Which of 17 crystals of space group R3 that contain oxygen has a maximum zone-centre phonon frequency without LO shift of 646 cm⁻¹, within 10 cm⁻¹? We calculated the maximum zone-centre phonon frequency without LO shift with MACE-MPA-0 in MACE, one candidate at a time. For all candidates, the mean atomic mass is known in advance, as listed below.

```
candidate    mean atomic mass (u)
Na3TaH6O7                      22
BaCo2SbAsO8                    45
AlGa2InO6                      38
ScAl2InO6                      31
LaAl3O6                        32
Li2BiAsO6                      39
MgZn5O6                        37
YAlO3                          33
Li2BiPO6                       35
LaRu2SbO6                      56
Ca2TiGeO6                      30
Sc2TiBiO6                      44
Li2BiSbO6                      44
LaSc2AlO6                      35
Sc2TiInO6                      35
ScAl3O6                        22
TiAlBi2O6                      59
```

Among crystals of space group R3 that contain oxygen, a higher mean atomic mass has mostly been found together with a lower maximum zone-centre phonon frequency without LO shift in earlier results, and the selection of candidates was guided accordingly. For YAlO3, the first candidate, the calculation yields 670 cm⁻¹. With the value above the target, the search moved to LaSc2AlO6, a crystal with a higher mean atomic mass (35 u), which gives 653 cm⁻¹. With the tolerance met, this crystal is identified as the one sought.